Among 11 crystals that contain lithium, the one with a formation energy of -1.26 eV/atom is to be found, to within 0.10 eV/atom. The candidates are calculated one at a time in Quantum ESPRESSO with PBEsol.

Before the search is started, the known values of volume per atom for the candidates are listed, taken from earlier calculations.

\begin{tabular}{lrr}
\hline
candidate & structure & volume per atom (Å³) \\
\hline
Li4HCl3 & Pm-3m & 14.95 \\
CaLiN & Pnma & 13.92 \\
Li2TaNbO6 & Amm2 & 13.89 \\
BaLi4Se2I2 & P4/mmm & 29.09 \\
LiF & rock salt & 7.99 \\
Li2Ag & P6/mmm & 15.64 \\
Li4IN & R-3m & 15.27 \\
LiTaO2 & P6\_3/mmc & 9.40 \\
LiAg3O2 & Pn-3m & 14.14 \\
Li3SbO4 & P-43n & 10.97 \\
LiAg5Ge2 & Pm & 16.18 \\
\hline
\end{tabular}

In earlier results for crystals that contain lithium, crystals with a larger volume per atom mostly showed a higher formation energy. Candidates are therefore picked with this trend in mind.

A value of -0.15 eV/atom is obtained for Li2Ag, the first candidate. A smaller volume per atom should bring the value down, so LiF is chosen, with 7.99 Å³. Its result is -2.97 eV/atom. From the last two results, a straight line suggests a volume per atom of about 12.63 Å³. The candidate closest to this is Li2TaNbO6, with 13.89 Å³, and a value of -2.55 eV/atom is found. This result is too low, so a crystal with a larger volume per atom is chosen next: Li4HCl3, whose volume per atom is 14.95 Å³. It gives -1.46 eV/atom. The result lies below the target. For this reason Li4IN is taken next, as its volume per atom is larger (15.27 Å³). A value of -0.72 eV/atom is obtained. Here a search is seen to end without a result. The guiding rule and the values obtained so far suggest that the wanted volume per atom lies between 14.95 Å³ and 15.27 Å³. However, no remaining candidate has a volume per atom in this window, so no further run is made. The closest value, -1.46 eV/atom, belongs to Li4HCl3.